# A target mean nearest-neighbour distance among crystals of space group P2_1/c

Which of 13 crystals of space group P2_1/c has a mean nearest-neighbour distance of 2.177 Å, within 0.030 Å? The mean nearest-neighbour distance is calculated with PBE in CP2K, one candidate at a time. The table lists the known mean atomic mass for each candidate.

| candidate | mean atomic mass (u) |
|---|---|
| La2MgTiO6 | 44.60 |
| RuP4 | 44.99 |
| TiIrO4 | 50.68 |
| Al9Ir2 | 57.03 |
| TiSnO4 | 38.43 |
| CdGeN2 | 53.26 |
| SnPS3 | 49.17 |
| SiP2O7 | 20.20 |
| SnPO3 | 39.54 |
| SnPTe3 | 106.50 |
| SnPSe3 | 77.32 |
| ZrS2 | 51.78 |
| CaLa2ZrO6 | 50.51 |

In earlier results for crystals of space group P2_1/c, mean atomic mass and mean nearest-neighbour distance mostly rise together. A candidate with a higher mean atomic mass is therefore expected to have a larger mean nearest-neighbour distance.

First: TiSnO4. Result: 2.005 Å. Too low. Next comes CaLa2ZrO6, with a higher mean atomic mass of 50.51 u. Result: 2.190 Å. This is the crystal that was looked for, so the search ends.